# Finding the strain along [11-20] under uniaxial stress that gives LiTaO3 (R3c) a target volume per atom

For LiTaO3 (R3c), we look for the strain along [11-20] under uniaxial stress giving a volume per atom of 10.968 Å³, accepting results within 0.006 Å³. The calculations use CHGNet 0.3.0 in the chgnet package. No intermediate settings are available, as runs are limited to -1, -0.5, 0, +0.5 and +1 %.

The first run, at +1 %, gives 10.994 Å³.

Because stretching a crystal usually gives it more volume and the current value is too high, the workflow selects 0 % as the next setting. It returns 10.937 Å³.

A linear estimate from the last two results puts the target at roughly +0.54 %, so the next run is at +0.5 %. It gives 10.965 Å³.

This lies within the tolerance, so the search ends.